Among 12 crystals that contain tin, one with a maximum zone-centre phonon frequency without LO shift of 734 cm⁻¹, within 20 cm⁻¹, is sought. Calculations use MACE-MPA-0 in MACE, for one candidate at a time.

The bulk modulus of each candidate is known from earlier calculations. The values are listed below.

```
candidate	bulk modulus (GPa)
MnSnS3 (R3)	46.3
Ni3Cu2Sn2 (C2/m)	85.1
Ge9Sn (R3m)	68.6
Ti5SnN8 (R-3m)	209.6
Li2MnSnS4 (I-42m)	40.8
Si5Ge5Sn2 (Pm)	72.1
Au2PdSn3 (P-3m1)	79.3
Ge7SnPb4 (Cm)	36.6
Sr3Nb2SnO9 (P4/mmm)	145.8
BaZrHfSnO6 (R3m)	129.9
ZrHfSiSnO8 (Pmmm)	208.1
ZrHfSn2O8 (C2/m)	185.3
```

Earlier results for crystals that contain tin show that those with a higher bulk modulus mostly have a higher maximum zone-centre phonon frequency without LO shift. This guides the choice of candidate.

We start with Au2PdSn3. The calculated maximum zone-centre phonon frequency without LO shift is 174 cm⁻¹. This is too low. So a crystal with a higher bulk modulus is next: Ti5SnN8, with a bulk modulus of 209.6 GPa. It gives 714 cm⁻¹. Ti5SnN8 gives 714 cm⁻¹, which meets the target of 734 cm⁻¹.